Problem: at which biaxial strain in the (10-10) plane does the density of Li4NCl (R-3m) reach 1.773 g/cm³, to within 0.006 g/cm³? This is answered by calculations with PBEsol in VASP. The runs are restricted to -1.5, 0, +1.5 and +3 %, and no other settings are available.

Starting at 0 %, the calculation gives 1.735 g/cm³. The value so far is too low. Since stretching a crystal usually lowers its density, the next setting to try is −1.5 %, which gives 1.776 g/cm³. That is close enough to the target, so we stop here. Exactly 1.773 g/cm³ corresponds, by interpolation, to about −1.39 %.